### Finding a crystal with a set maximum zone-centre phonon frequency without LO shift among crystals of space group R3m

We are looking among 9 crystals of space group R3m for one with a maximum zone-centre phonon frequency without LO shift of 669.8 cm⁻¹, to within 20.0 cm⁻¹. Each candidate is calculated separately with r2SCAN in the unnamed code.

The table below lists the mean atomic mass of each candidate, which is already known.

```
candidate,mean atomic mass (u)
Al2GaIn2Sb5,96.2
TaVC2,64.0
InN,64.4
AlInCdO4,45.5
VGa3O7,33.8
In2O3,55.5
Al4CdAs4Te,64.8
Al5Sb4As,69.7
Si7C,26.1
```

Earlier results tell us that for crystals of space group R3m, the maximum zone-centre phonon frequency without LO shift is mostly lower when the mean atomic mass is higher. That guides the choice here. We start with In2O3, which gives 612.1 cm⁻¹. Too low. The next candidate is VGa3O7, with a lower mean atomic mass of 33.8 u, and it gives 1013.9 cm⁻¹. The linear estimate says a mean atomic mass of about 52.4 u. We pick AlInCdO4, whose mean atomic mass of 45.5 u is the closest available, and obtain 689.2 cm⁻¹. That meets the target of 669.8 cm⁻¹ within the tolerance, and the search stops here.